Which of the 14 crystals of two elements has a density of 4.3 g/cm³, within 0.3 g/cm³? To answer this, candidates were calculated one after another with PET-OMat-S in UPET.

For each candidate the mean atomic mass is already available, and the values are listed below.

```
candidate         mean atomic mass (u)
MnSi2 (I4/mcm)                    37.0
Si2Pb (C2/m)                      87.8
La2Sb (I4/mmm)                   133.2
W5Mo3 (R32)                      150.9
SiSn (P2_1)                       73.4
MnCu3 (P4/mmm)                    61.4
PbO (CsCl type)                  111.6
SiGe4 (I-4m2)                     63.7
Fe5Pt (P4/mmm)                    79.1
SnSb (I4mm)                      120.2
ScSe (NiAs type)                  62.0
VMo3 (Cmmm)                       84.7
ZrS2 (fluorite)                   51.8
MnGa (CsCl type)                  62.3
```

Among crystals of two elements, earlier results show that a higher mean atomic mass generally goes with a higher density. This trend guided the choice of candidates. We began with Si2Pb, for which the density was calculated to be 5.5 g/cm³. To lower the value, a candidate with a lower mean atomic mass was selected. SiSn, with 73.4 u, gave 5.0 g/cm³. Joining the last two results by a straight line gives a mean atomic mass of approximately 53.2 u for the target. The candidate nearest to this, ZrS2 (51.8 u), returned 4.2 g/cm³. As the value lies within the tolerance, this is the crystal sought, found after three runs.